### Finding the pressure at which TaSiSnC (Pmm2) reaches a target mean nearest-neighbour distance

The question addressed here is which pressure brings the mean nearest-neighbour distance of TaSiSnC (Pmm2) to 2.099 Å, to within 0.002 Å, and it is answered by a series of PBEsol calculations with VASP 6.6.1. Runs are available at 0, 2.5, 5, 7.5 and 10 GPa and at no other setting.

The first run, at 0 GPa, gives 2.130 Å. As the current result is too high and pressure usually brings the atoms closer together, the search continues on the side this indicates, with 2.5 GPa. That run gives 2.121 Å.

From a straight line through the last two points, the target should lie at about 8.6 GPa. The closest setting that can be used is 7.5 GPa, which yields 2.105 Å. The linear estimate from the last two runs places the target at roughly 9.4 GPa, so the next run is made at 10 GPa, the nearest setting available. It gives 2.098 Å. This lies within the tolerance around the target of 2.099 Å, so the search ends here after four runs.